Here the aim is to find, among 10 crystals that contain silicon, one with a minimum optical phonon frequency of 84.4 cm⁻¹, within 5.0 cm⁻¹. The calculations use GFN1-xTB in tblite and cover one candidate at a time.

The following table collects known values. It lists the mean nearest-neighbour distance of each candidate, as found in earlier calculations.

```
candidate  structure  mean nearest-neighbour distance (Å)
Si5Ge          I-4m2                                2.429
Si5Sn3            Pm                                2.443
Co4Si3Ge          R3                                2.381
Si5Ge4Sn3       P3m1                                2.490
Si7Ge2Sn7       P3m1                                2.548
Si6Ge5Sn          Cm                                2.442
Si6GeSn        P-42m                                2.443
Si5Sn2C           Pm                                2.224
SiGe8Sn           Cm                                2.490
Si5SnC6         P31m                                1.931
```

Earlier results for crystals that contain silicon show that those with a larger mean nearest-neighbour distance mostly have a lower minimum optical phonon frequency. This guides the choice.

Si5Ge is the first candidate. Its minimum optical phonon frequency is 95.9 cm⁻¹.

Since this is too high, Si5Ge4Sn3 is chosen next. Its mean nearest-neighbour distance, 2.490 Å, is larger. It gives 22.0 cm⁻¹.

A linear estimate from the last two results places the target near a mean nearest-neighbour distance of 2.438 Å. The closest remaining candidate is Si6Ge5Sn (2.442 Å). It gives 39.0 cm⁻¹.

No crystal met the target. The search rule and the computed values together suggest a mean nearest-neighbour distance of 2.429 Å to 2.442 Å. Every untried candidate lies outside this range. In total, three runs were made. The closest result was 95.9 cm⁻¹, obtained for Si5Ge.